Among 10 crystals that contain zirconium, one is sought with a formation energy of −2.237 eV/atom, within 0.070 eV/atom. Since each formation energy must be calculated with PBEsol in VASP, the candidates are taken one by one.

The following table gives the mean nearest-neighbour distance of the candidates, as obtained in earlier calculations.

```
candidate     structure  mean nearest-neighbour distance (Å)
Zr2InNiAu          Cmmm                                 2.67
Zr3Ti2N5         I4/mmm                                 2.17
Zr2Mo3N5          P-6m2                                 2.19
ZrCuWO6          P4_2nm                                 1.95
ZrNb3C2N2         P-3m1                                 2.21
ZrHf2MoN4         P-6m2                                 2.24
Zr2CuSe4         spinel                                 2.45
ZrCo6Si2Sn4       P-6m2                                 2.54
Ba2SrZrTi2O9      P-3m1                                 2.14
Zr3HfTi2N6        P-3m1                                 2.19
```

For crystals that contain zirconium, earlier results indicate that a larger mean nearest-neighbour distance mostly goes with a higher formation energy, and the choice of candidates is guided by this. We begin with ZrHf2MoN4, which gives −1.296 eV/atom. The result exceeds the target. The next candidate therefore has a smaller mean nearest-neighbour distance: ZrCuWO6 (1.95 Å), which gives −2.210 eV/atom. The result falls within the tolerance, and the search among the crystals stops here after two runs.